**Density of crystals of space group P3m1: screening for a target value**

One candidate at a time, PBEsol calculations in Quantum ESPRESSO are used to find which of 12 crystals of space group P3m1 reaches a density of 5.46 g/cm³, to within 0.30 g/cm³.

Candidates and their mean atomic masses, known in advance:

```
candidate   mean atomic mass (u)
Pd5Pt3Si4                  102.5
ScBP2                       29.4
W5MoN6                      91.6
CaZnCdO3                    44.3
Al6CoRu3                    52.4
TiZnN2                      35.3
Al3Sb2As                    66.6
GaInP2                      61.6
ZnHgTeS                    106.4
TiTaNbN3                    60.6
HgZnTe2                    130.3
Si5Ge3PbC3                  50.1
```

Among crystals of space group P3m1, earlier results indicate that a higher mean atomic mass mostly goes with a higher density. The choice of candidates was guided by this.

1. The search begins with W5MoN6, which gives 13.17 g/cm³.
2. Since the result is too high, ScBP2 follows, its mean atomic mass being lower at 29.4 u. It gives 3.12 g/cm³.
3. From a straight line through the latest two points, a mean atomic mass of about 43.9 u is expected. CaZnCdO3 (44.3 u) is calculated next: 4.90 g/cm³.
4. Linear estimate: mean atomic mass about 49.0 u. The closest remaining candidate is Si5Ge3PbC3, at 50.1 u. Result: 5.38 g/cm³.

The crystal sought is therefore this one. No further candidates were examined.